Sought: the biaxial strain in the (001) plane at which Hf3CN2 (P2_1/m) has an in-plane stress of 5.337 GPa, within 1.000 GPa. Calculated with r2SCAN in VASP. The settings open to calculation are -2, -1, +1 and +2 %, and no others.

The search starts at -2 %, with a result of -11.785 GPa.

The current value is too low. It is known that more stretching needs more tensile stress. The next setting is therefore -1 %, giving -5.825 GPa.

By a straight line through the last two runs, the target lies near +0.9 %. At +1 %, the nearest available setting, the result is 5.448 GPa.

This is within the tolerance. The search is complete after three runs.

The table below gives every run in order of execution.

\begin{tabular}{lr}
\hline
strain (\%) & in-plane stress (GPa) \\
\hline
-2 & -11.785 \\
-1 & -5.825 \\
1 & 5.448 \\
\hline
\end{tabular}